We now ask which of 10 crystals of space group R3m that contain sulfur has a minimum direct gap of 2.3 eV, within 0.1 eV. The minimum direct gap is calculated with G0W0@PBEsol in VASP 6.6.1, one candidate at a time. Before these calculations, the structures were relaxed with a different method, PBE+D3(BJ). The following table shows the mean atomic mass for all candidates, taken as known.

| candidate | mean atomic mass (u) |
|---|---|
| MoSeS | 68.99 |
| In2SeS | 85.17 |
| WTeS | 114.50 |
| MoS2 | 53.36 |
| WSeS | 98.29 |
| GaS | 50.89 |
| Al2SeS | 41.25 |
| BiSbS3 | 85.38 |
| BiSbTe2S | 123.60 |
| GaInS2 | 62.17 |

In earlier results for crystals of space group R3m that contain sulfur, crystals whose mean atomic mass is higher mostly have a minimum direct gap that is smaller. This gives us a reasonable order in which to try the candidates.

We start the search with MoSeS and obtain 2.1 eV. Since the value is too low, the next candidate should have a lower mean atomic mass. We take GaInS2, with 62.17 u, which gives 1.8 eV. For GaInS2, the value went the wrong way, contrary to the rule of thumb. The mean atomic mass evidently does not decide everything, and the search goes on. We are below the target, and a crystal with a lower mean atomic mass comes next: GaS, at 50.89 u. Its result is 2.5 eV. From a linear estimate based on the last two runs, the target should lie at a mean atomic mass near 54.11 u. The closest candidate left is MoS2, with 53.36 u. Its result is 2.3 eV. The result lies within the tolerance, which makes this the crystal sought. No further candidates need to be checked.